Using r2SCAN in GPAW, we determine at which strain along [010] under uniaxial stress the Fermi velocity of TiPtSi2 (Pmmm) comes to 5.200 ×10⁵ m/s, within 0.010 ×10⁵ m/s. The data set covers the settings -3, -2, -1 and 0 % and no others.

The search starts at -2 %, and the value there is 5.057 ×10⁵ m/s.

This is too low, and with only one run it is not yet clear which way to go. A second run is therefore made at -1 %, giving 4.971 ×10⁵ m/s.

A straight line through the last two runs reaches the target at about -3.7 %. The nearest available setting is -3 %, which gives 5.203 ×10⁵ m/s.

The value is within the tolerance, which completes the search after three runs.